Finding the share of Se replaced by S that gives ThSe3 (P2_1/m) the wanted mean nearest-neighbour distance

Using rVV10 in VASP, we look for the share of Se replaced by S at which the mean nearest-neighbour distance of ThSe3 (P2_1/m) equals 2.5461 Å to within 0.0100 Å. Keep in mind that calculations are available only at 0, 33.3, 50, 83.3 and 100 %, so the answer has to be one of these settings.

The calculation at 33.3 % comes out at 2.6510 Å. This is too high, and one run does not tell us which way to go. A second run at 0 % gives 2.7251 Å.

A linear estimate from the last two points puts the target near 80 %. We take the closest setting, 83.3 %, and obtain 2.5429 Å. This meets the target of 2.5461 Å within the tolerance, so no further runs are needed.